Here we look for the biaxial strain in the (010) plane at which the band gap of ZrTi3O8 (C222) equals 2.517 eV, within 0.010 eV, based on r2SCAN calculations in the unnamed code. Runs are available only at the following settings: 0, +0.8, +1.6 and +2.4 %.

The search starts at 0 %, which gives 2.661 eV. Since the first value, taken at one end of the available settings, was too high, the remaining candidates all lie on a single side. Next comes +0.8 %, and it gives 2.583 eV. A linear estimate from the last two runs points to about +1.48 %. The run is made at +1.6 %, the nearest available setting, and yields 2.511 eV. This result is close enough to the target of 2.517 eV, and the search stops after three runs.